### Finding a target ionisation energy among films that contain bismuth

An ionisation energy of 5.31 eV, within 0.10 eV, is looked for among 13 films that contain bismuth. Candidates are calculated singly with PBEsol in Quantum ESPRESSO.

The band gap of each candidate, known from earlier calculations, is listed in the table below.

```
candidate        crystal structure                    film  band gap (eV)
BiSbSe3(100)                  Pnma                  17.4 Å            0.9
Bi2O3(010)                  P2_1/c                  16.2 Å            2.0
Bi2SeO2(101)                I4/mmm                   7.4 Å            1.7
BiSb(11-20)                    R3m                  13.3 Å            0.2
SrHfBiSb(11-20)                R3m                   4.3 Å            0.7
KMg3In2Bi3(100)                  –  7 Å, In at the surface            0.2
AuBiO3(010)                   Ama2                  13.2 Å            0.8
TlBiS2(11-20)                 R-3m                   4.1 Å            1.9
Bi2SO2(100)                 I4/mmm                   7.6 Å            1.6
NaBiS2(11-20)                    –  8 Å, Bi at the surface            1.8
Na6BiSb(11-20)               P-6m2                  10.7 Å            0.3
BiF3(010)                     Pnma                   7.2 Å            4.5
SrBi2O6(11-20)               P-31m                   8.4 Å            0.7
```

Earlier results for films that contain bismuth show that those with a larger band gap mostly have a higher ionisation energy. This was used to guide the choice of candidates.

A first calculation for BiSb(11-20) yields 4.45 eV. The value lies below the target, and a candidate with a larger band gap is taken: BiSbSe3(100) (0.9 eV), which gives 5.26 eV. Since the result lies within the tolerance of the target, the search among the crystals is ended here, after two runs.